## The estimated Vickers hardness of crystals of space group Cm that contain phosphorus and selection of a candidate with the target value

Which of 8 crystals of space group Cm that contain phosphorus has an estimated Vickers hardness of 6.13 GPa, within 0.04 GPa, was determined by calculating the estimated Vickers hardness of the candidates one by one with PBEsol in VASP. The following table lists the candidates together with their bulk modulus, taken from earlier calculations.

| candidate | bulk modulus (GPa) |
|---|---|
| AlIn2AsP2 | 68.8 |
| Al2GaIn2P5 | 77.6 |
| AlGa2AsP2 | 80.3 |
| AlIn2As2P | 64.8 |
| Al2InSbP2 | 67.7 |
| Al3SbAsP | 69.2 |
| Al5Sb2As2P | 65.8 |
| Al2GaIn3As3P3 | 68.8 |

Candidates were selected with the help of earlier results for crystals of space group Cm that contain phosphorus, which show that a higher bulk modulus mostly coincides with a higher estimated Vickers hardness.

The search was started with Al5Sb2As2P, giving 5.36 GPa. As the value was too low, Al3SbAsP was taken next because of its higher bulk modulus of 69.2 GPa. A value of 5.58 GPa was obtained. A straight line through the last two results put the target at a bulk modulus of about 77.7 GPa. Of the candidates left, Al2GaIn2P5 came nearest, at 77.6 GPa, and gave 6.15 GPa. The target is met by Al2GaIn2P5, with a value of 6.15 GPa, after three runs.